At which pressure does the lattice parameter c of NbO2 (I4_1/a) reach 5.9870 Å, to within 0.0030 Å? Calculations with PBEsol in CP2K answer the question. The available runs cover 0, 1.5, 3 and 6 GPa and nothing in between.

The search opens at 6 GPa, where the result is 5.9773 Å. It is known that pressure usually shortens the lattice parameters. With the current value too low, the search moves to 1.5 GPa and obtains 6.0012 Å. A linear estimate based on the last two runs lands at about 4.2 GPa, so the next run uses 3 GPa, the nearest available setting. It gives 5.9928 Å. The result for 3 GPa and the result for 6 GPa lie on either side of 5.9870 Å, and these two settings are neighbours, so nothing in between is available. Neither value is within the tolerance. The closest is 5.9928 Å, obtained with 3 GPa, and a straight line between the two results reaches the target at about 4.1 GPa.